## Locating a chosen minimum direct gap among crystals of space group Imm2

We screen 11 crystals of space group Imm2 for a minimum direct gap of 4.09 eV, with a tolerance of 0.10 eV. Each calculation uses r2SCAN in VASP and treats a single candidate. Before computing these properties, we relaxed each structure with PBE. For guidance, the known mean atomic mass of each candidate appears below.

| candidate | mean atomic mass (u) |
|---|---|
| SrZrAl2O6 | 33 |
| CaHfAl2O6 | 37 |
| BaHfAl2O6 | 47 |
| AlGaInP3 | 51 |
| Al5SbAs3P | 51 |
| Zn4HgTeSe4 | 91 |
| BaSrZr2O6 | 50 |
| Zn3TeSeS | 72 |
| AlInCu2O4 | 42 |
| Al2In3Sb3P2 | 83 |
| SrHfAl2O6 | 42 |

Earlier results for crystals of space group Imm2 show that a higher mean atomic mass mostly goes with a smaller minimum direct gap. This trend guides the choice of candidates.

The search begins with BaHfAl2O6. Its minimum direct gap is 4.39 eV.

This exceeds the target. The next candidate has a higher mean atomic mass. We choose BaSrZr2O6, with 50 u, which yields 4.05 eV.

This lies within the tolerance, so this crystal is the one looked for.